We ask at which biaxial strain in the (0001) plane the maximum zone-centre phonon frequency without LO shift of AlN (wurtzite) reaches 725 cm⁻¹, within 1 cm⁻¹, and answer this with calculations using r2SCAN in the unnamed code. We restrict the runs to 0, +1, +2 and +3 %, and no intermediate settings are computed.

A first run at 0 % returns 739 cm⁻¹. With the first run at the edge of the range and its value too high, every remaining candidate lies on one side. The search turns to +1 % and obtains 732 cm⁻¹. From the last two runs, a linear estimate gives about +2.0 %. The nearest setting we can use is +2 %, which yields 725 cm⁻¹. This is within the tolerance of the target value, so the search ends.